The task is to find a crystal with a Young's modulus of 80 GPa, within 4 GPa. There are 13 crystals that contain silver to choose from. We calculate them one by one with PET-OMAD-S in UPET.

Below is the formation energy of each candidate, as found in earlier calculations.

| candidate | structure | formation energy (eV/atom) |
|---|---|---|
| AgTe2Se | I4/mmm | -0.034 |
| Cu3AgBr4 | Pm-3m | -0.168 |
| HfAgSn | P-62m | -0.181 |
| In2CuAgSe4 | I-4 | -0.380 |
| AlAgS2 | I-42d | -0.760 |
| La2Al6AgAu | P4mm | -0.503 |
| Cu2AgIr | P3m1 | 0.173 |
| MgAgSb | half-Heusler | -0.248 |
| LiAg2 | CdI2 type | -0.101 |
| LaAg | CsCl type | -0.339 |
| K3AgBr4 | Pm-3m | -1.402 |
| Cu2AgPd | P4/mmm | -0.031 |
| Ag3Pt | P6_3/mmc | 0.036 |

The formation energy helps us here. In earlier results for crystals that contain silver, crystals with a higher formation energy mostly also had a higher Young's modulus.

Our first choice is MgAgSb. The calculated Young's modulus is 42 GPa. Too low. We need a higher formation energy, so we take Ag3Pt (0.036 eV/atom). It gives 128 GPa. A linear estimate through the two most recent results gives a formation energy of about -0.123 eV/atom. Of the candidates still available, LiAg2 lies nearest at -0.101 eV/atom, and its result is 78 GPa. The result is close enough to 80 GPa, and the search stops here.